# Target mean nearest-neighbour distance among crystals of space group Pm

Using PET-OMat-S in UPET 0.3.1, we look through 11 crystals of space group Pm one by one for a mean nearest-neighbour distance of 1.80 Å, within 0.03 Å. We already have the mean atomic mass for all the candidates. It is given in the table below.

| candidate | mean atomic mass (u) |
|---|---|
| V2Pd2Si3Ge | 59.0 |
| Si5GeP2N6 | 25.6 |
| Fe4CoPd | 64.8 |
| AlFe3Mo3Ge | 69.4 |
| In8Sb5As3 | 109.5 |
| Pd3Pt2IrGe3 | 124.4 |
| Ni8Si5Ge3 | 51.7 |
| Si8Ge5C3 | 39.0 |
| Ti3Al2Ni3 | 46.7 |
| Al4Ga4AsN7 | 35.0 |
| Hf2TiSiO8 | 46.7 |

Among crystals of space group Pm, a higher mean atomic mass has mostly gone with a larger mean nearest-neighbour distance in earlier results. We use this to choose the next candidate.

A first calculation, for AlFe3Mo3Ge, yields a mean nearest-neighbour distance of 2.59 Å. Too high, then, so we look for a lower mean atomic mass and pick Si5GeP2N6 (25.6 u). The result is 1.82 Å. This crystal is the one sought, which ends the search after two runs.